Searching crystals that contain zinc for a target mean nearest-neighbour distance

The task: find one of 9 crystals that contain zinc whose mean nearest-neighbour distance is 2.420 Å, within 0.030 Å. We calculate candidates one by one with PET-OMat-S+D3(BJ) in UPET.

The mean atomic mass needs no new calculation. The table shows it for each candidate.

| candidate | structure | mean atomic mass (u) |
|---|---|---|
| ZnPbTe2 | P3m1 | 131.9 |
| MgZnBrN | R3m | 45.9 |
| ZnCd2S3 | C2 | 64.4 |
| Na2ZnSi2O6 | Fdd2 | 24.0 |
| Zn3HgSe4 | Pm | 89.1 |
| HgZnTe2 | R3m | 130.3 |
| ZnGeO3 | R3c | 37.2 |
| ZnTe | zinc blende | 96.5 |
| ZnHgSeS | P3m1 | 94.3 |

Earlier data on crystals that contain zinc show a trend. Those with a higher mean atomic mass mostly also have a larger mean nearest-neighbour distance. We let this trend guide the search.

The first candidate is HgZnTe2. Its mean nearest-neighbour distance comes out as 2.708 Å.

This is too high. So we pick a crystal with a lower mean atomic mass: ZnTe, with 96.5 u. It gives 2.636 Å.

We need a lower value, so we move to a lower mean atomic mass. ZnCd2S3 has 64.4 u and gives 2.405 Å.

This crystal meets the target. No further calculation is needed.